At which share of Se replaced by S does the volume per atom of NbW3Se8 (Pm) reach 20.788 Å³, within 0.100 Å³? rev-vdW-DF2 calculations in VASP answer this. The available settings are 0, 12.5, 62.5, 75 and 100 %, and no others.

The run at 0 % comes first and returns 21.069 Å³.

The first run used an end setting of the range and its result was too high, so only settings on one side remain. The next is 12.5 %, which gives 20.750 Å³.

The result is close enough to 20.788 Å³, and the search ends here.

By interpolation, the setting for exactly 20.788 Å³ is about 11.0 %.